# Tuning the volume per atom of HfS2 (CdI2 type) by biaxial strain in the (0001) plane

The question is which biaxial strain in the (0001) plane brings the volume per atom of HfS2 (CdI2 type) to 20.98 Å³, with a tolerance of 0.04 Å³. It is answered with LDA calculations in GPAW. No runs can be made at settings other than 0, +0.8, +1.6 and +2.4 %.

The search begins at 0 %, which gives 20.72 Å³. The last result is too low. Given that stretching a crystal usually gives it more volume, the search moves to +0.8 %. This setting yields 20.99 Å³.

The result lies close enough to the target of 20.98 Å³, so no further run is needed. From interpolation between the calculated points, 20.98 Å³ corresponds to roughly +0.770 %.